# Which of the films that contain tin comes closest to the wanted ionisation energy

Candidates from a set of 16 films that contain tin are calculated in turn, with LDA in SIESTA, until one has an ionisation energy within 0.070 eV of 4.511 eV.

The band gap of each candidate is known from earlier calculations and is listed below.

```
candidate        crystal structure                     film  band gap (eV)
Zr2SnO6(010)                     –   8 Å, Sn at the surface           1.59
GeSnSe2(110)                Cmc2_1                    8.3 Å           0.79
SiSn(100)                     Pmma          8.3 Å, H-capped           1.14
ZnSnSb2(11-20)                 R3m                    4.4 Å           0.50
GeSn2C(11-20)                  R3m                    5.9 Å           0.19
SnS(010)                      Pnma                    6.0 Å           0.68
Hf2Sn3O10(110)                   –   7 Å, Hf at the surface           1.62
Ge2SnTe3(11-20)                  –  13 Å, Sn at the surface           0.19
ZnSnN2(11-20)                  R3m                    6.8 Å           0.25
SnPb2TeSe2(110)             I4/mmm                    9.2 Å           0.29
GeSn(100)                     Pmna          6.4 Å, H-capped           0.88
Ge3Sn(11-20)                  P3m1          4.2 Å, H-capped           2.59
SnC(110)               zinc blende          5.3 Å, H-capped           2.28
Sr2TiSnO6(100)                I4/m                   11.1 Å           2.66
CdSnAs2(11-20)                R-3m                    4.0 Å           1.00
Cd2SnO4(010)                  Pbam                   10.0 Å           0.74
```

Earlier results for films that contain tin show that those with a larger band gap mostly have a higher ionisation energy. This guides the choice. For the first candidate, ZnSnN2(11-20), the calculated ionisation energy is 5.375 eV. Since the value is too high, the search moves to a smaller band gap. GeSn2C(11-20), with 0.19 eV, gives 4.470 eV. This crystal is the one sought, and the search ends.